### Selecting a crystal with a target band gap from crystals with the fluorite structure

We searched 10 crystals with the fluorite structure for a crystal whose band gap equals 1.921 eV to within 0.200 eV, calculating one candidate at a time with r2SCAN+rVV10 in VASP. Before the properties were calculated, each structure had been relaxed at the r2SCAN level.

The mean atomic mass was already known for every candidate and is listed below.

```json
[
  {"candidate": "FeSi2", "mean atomic mass (u)": 37},
  {"candidate": "TiCl2", "mean atomic mass (u)": 40},
  {"candidate": "TiBr2", "mean atomic mass (u)": 69},
  {"candidate": "ZrO2", "mean atomic mass (u)": 41},
  {"candidate": "TiH2", "mean atomic mass (u)": 17},
  {"candidate": "CoSi2", "mean atomic mass (u)": 38},
  {"candidate": "ScH2", "mean atomic mass (u)": 16},
  {"candidate": "HfO2", "mean atomic mass (u)": 70},
  {"candidate": "ZrSi2", "mean atomic mass (u)": 49},
  {"candidate": "TiF2", "mean atomic mass (u)": 29}
]
```

Earlier results for crystals with the fluorite structure showed that those with a higher mean atomic mass mostly had a larger band gap. This guided the choice of candidates. The first candidate was TiH2, for which the band gap came out as 0.000 eV. The value was below the target. A crystal with a higher mean atomic mass, CoSi2 at 38 u, was calculated next and yielded 0.000 eV. As the last result was too low, the search moved to a higher mean atomic mass and took TiBr2 (69 u), giving 1.722 eV. This value agreed with the target of 1.921 eV within the tolerance, and the crystal was taken as the one sought.